Determination of the strain along [100] under uniaxial stress at which FeSi2 (P4/mmm) reaches a target Fermi velocity

Objective: find the strain along [100] under uniaxial stress at which the Fermi velocity of FeSi2 (P4/mmm) reaches 2.24 ×10⁵ m/s within 0.01 ×10⁵ m/s. Each run is a PBE calculation in VASP 6.6.1. Runs are available only at the following settings: -1.5, -0.75, 0, +0.75 and +1.5 %.

Run 1, at +0.75 %: 2.27 ×10⁵ m/s. This is above the target. One run does not show in which direction to move, so a second run is made at +1.5 %. It gives 2.23 ×10⁵ m/s. The search is terminated: the tolerance is satisfied after two runs. Interpolating between the calculated points, 2.24 ×10⁵ m/s corresponds to a setting of about +1.312 %.